At which share of Ga replaced by Al does the lattice parameter b of NbGa3 (I4/mmm) reach 5.4097 Å, within 0.0020 Å? Calculations with PBE in VASP answer this. The available settings are 0, 16.7, 66.7, 83.3 and 100 %, and no other values can be run.

At 66.7 %, the first calculation gives 5.4191 Å. The value lies above the target, but from one run we cannot tell which way to move. A run at 83.3 % gives 5.4334 Å. The direction was wrong, so we go to the other side and run at 16.7 %. The result is 5.4152 Å. The last step went the right way but not far enough, so the next run is at 0 %, further on. It gives 5.4091 Å. This is within the tolerance of the target, so the search ends here.